We look for the pressure that brings the lattice parameter a of Ca2TaBiO6 (I4/m) to 5.65 Å, allowing a deviation of 0.01 Å. Each run uses LDA in VASP. The available settings are 0, 2, 4 and 8 GPa, and no other values can be run.

Starting at 0 GPa, we obtain 5.71 Å. The value so far is too high. Since pressure usually shortens the lattice parameters, the next setting to try is 4 GPa, which gives 5.65 Å. The search is therefore complete after two runs, with the result within the tolerance.